**Locating the pressure at which NbS2 (P6_3/mmc) reaches a target change in volume per atom**

Search over pressure for NbS2 (P6_3/mmc). Goal: change in volume per atom -3.480 % ± 0.300 %. Each run uses PBE+D3(BJ) in VASP. The available settings are limited to 2, 4, 6 and 8 GPa.

The search begins at 4 GPa, with a result of -6.180 %. The value is too low, and one run does not show the direction. A second run at 6 GPa gives -8.322 %. A straight line through the last two runs reaches the target at about 1.5 GPa. The nearest available setting, 2 GPa, gives -3.581 %. This is within tolerance. The search ends.